Selecting among crystals of space group P4/mmm by their density

The question here is which of 11 crystals of space group P4/mmm has a density of 10.8 g/cm³ to within 0.2 g/cm³. We calculate the density candidate by candidate with PBEsol, using the unnamed plane-wave code.

For guidance we list the known mean atomic mass of each candidate:

```
candidate,mean atomic mass (u)
Sr6CSN2,59.8
HfTaNb2C4,74.2
GaAu5P,155.1
La3Ti2AlO9,45.6
Ba2TaSbO6,67.3
Ba2MnFeO6,48.1
FeSi2,37.3
BaAgO2,69.3
AlIn,70.9
Al6WMo,55.2
Ti2RuMo,73.2
```

For crystals of space group P4/mmm, earlier results indicate that the density is mostly higher where the mean atomic mass is higher. We rely on this when choosing candidates.

1. Calculating Al6WMo first, we find a density of 6.2 g/cm³.
2. Since the value is too low, the next candidate should have a higher mean atomic mass. We chose Ti2RuMo, with 73.2 u, and found 8.3 g/cm³.
3. To bring the result up, we pick a crystal with a higher mean atomic mass, namely HfTaNb2C4 (74.2 u), and obtain 10.9 g/cm³.

The result falls within the tolerance, so this is the crystal the search was after.